We want to find the thickness of a film with (10-10) faces at which the surface energy of MgSe (wurtzite) reaches 0.479 J/m², within 0.005 J/m². We answer this with calculations using PET-MAD-S 1.6 in UPET. Only the following settings are possible for the runs: 3.7, 7.3, 11 and 14.6 Å.

At 3.7 Å, the first run gives 0.389 J/m². The search started at one end of the range, and the result was too low. That leaves only the settings on one side. I chose 11 Å for the next run. The result was 0.494 J/m².

The target lies between the results at 3.7 Å and 11 Å. So the next run is at 7.3 Å, between the two. It gives 0.481 J/m². So the target of 0.479 J/m² is met within the tolerance. It took three runs.

Here are all the runs, from first to last.

```
thickness (Å)  surface energy (J/m²)
3.7                            0.389
11                             0.494
7.3                            0.481
```